Crystals that contain antimony: screening by mean nearest-neighbour distance

Search among 13 crystals that contain antimony for a mean nearest-neighbour distance of 2.5600 Å, tolerance 0.0200 Å. Each candidate run separately with PET-OMat-S+D3(BJ) in UPET 0.3.1. Mean atomic mass for all candidates, known beforehand:

```
candidate      structure  mean atomic mass (u)
Sb2Te2S             C2/m                106.16
CoSbS              P2_13                 70.92
Ga2In2Sb2AsP          Pm                 89.81
Sb2TeSeS            C2/m                 96.43
In4SbAsP2           Amm2                 89.74
AlGa2SbAs2          P3m1                 73.01
Al3Ga5Sb6As2          Pm                 81.87
Al3In3Sb5P            Cm                 88.77
Al3SbAs2          C222_1                 58.76
SbBrO               Pnma                 72.55
ZnSnSb2            I-42d                106.90
Al3In3SbP5            Cm                 58.50
Al7InSb4As2P2         Cm                 62.66
```

We pick using a trend seen before in crystals that contain antimony. Those with a higher mean atomic mass mostly have a larger mean nearest-neighbour distance. The trend is not assumed beyond crystals that contain antimony.

ZnSnSb2 first. Result: 2.6852 Å.

Too high. Next comes Sb2TeSeS, whose mean atomic mass is lower at 96.43 u. Its result is 2.8279 Å.

Wrong direction with Sb2TeSeS, despite its mean atomic mass. Keep searching. Over target, so lower mean atomic mass next. Candidate CoSbS, mean atomic mass 70.92 u. Result: 2.3607 Å.

From the last two results, a straight line points to a mean atomic mass of about 81.80 u. Ran Al3Ga5Sb6As2 (81.87 u): 2.5715 Å.

This is the crystal we were looking for. The search ends.